Question: which of 9 crystals that contain oxygen has a minimum direct gap of 1.28 eV, within 0.10 eV? The minimum direct gap is calculated one candidate at a time with r2SCAN in VASP 6.6.1.

The table lists the formation energy of each candidate, taken from earlier calculations.

```
candidate           formation energy (eV/atom)
Li2MoGeO6 (R-3)                        -2.1161
HfSiO4 (R-3m)                          -2.7020
ScSbO3 (R-3)                           -2.5204
HfGeN2O (I4mm)                         -1.3515
Sr2ZrTiO6 (I4/m)                       -3.5583
La2LuAl3O9 (P-3m1)                     -3.6032
YNbO4 (P2_1/c)                         -3.4131
YTaNbAlO8 (P2)                         -3.2958
NbVIr2O8 (Cmm2)                        -1.9066
```

In earlier results for crystals that contain oxygen, formation energy and minimum direct gap mostly move in opposite directions: a higher formation energy goes with a smaller minimum direct gap. The next candidate is chosen on that basis.

The first candidate is ScSbO3. Its minimum direct gap comes out as 3.34 eV. Too high, so a crystal with a higher formation energy is next: HfGeN2O (formation energy -1.3515 eV/atom). It gives 1.31 eV. This crystal is the one that was looked for, and the search ends.